We search 13 crystals that contain scandium for a formation energy of −0.4218 eV/atom within 0.0600 eV/atom, running PBE in VASP for one candidate after another. The table lists the mean nearest-neighbour distance of each candidate, taken from earlier calculations.

```
candidate,structure,mean nearest-neighbour distance (Å)
Y3Sc4N7,R-3m,2.33
ScGaGe,P6_3/mmc,2.75
ScAlGaBiO6,R3,2.00
CuScO2,P4/mmm,2.05
YScInN3,P3m1,2.33
YScN2,C2/m,2.30
Sc3InN4,P2_1/m,2.25
YScCoNi,Pmc2_1,2.58
Sc6AlInN8,Pm,2.21
ScTi4TaGa8,C2/m,2.65
YScN2,P4/mmm,2.36
ScIrSi3,I4mm,2.46
Sc3AlGa4S12,R3,2.40
```

For crystals that contain scandium, earlier results link a larger mean nearest-neighbour distance to a higher formation energy in most cases. This trend guides which candidate is tried next.

First, YScN2 (C2/m) is calculated, giving a formation energy of −1.7672 eV/atom. Too low. The next candidate, ScGaGe, has a larger mean nearest-neighbour distance of 2.75 Å and gives −0.3994 eV/atom. It is the crystal that was looked for, found after two runs.